Using PBE in VASP 6.6.1, we look for the biaxial strain in the (001) plane that brings the volume per atom of ZrHfO4 (Pc) to 12.28 Å³, allowing a tolerance of 0.04 Å³. Calculations are available only at the following settings: -3, -1.5, 0, +1.5 and +3 %.

A first calculation at 0 % gives a value of 11.85 Å³. The current value is too low, and the physics offers a clear guide here: stretching a crystal usually gives it more volume. Following this, the search turns to +3 %, where the value is 12.27 Å³. With the result now inside the tolerance, the search ends. It required two runs in all.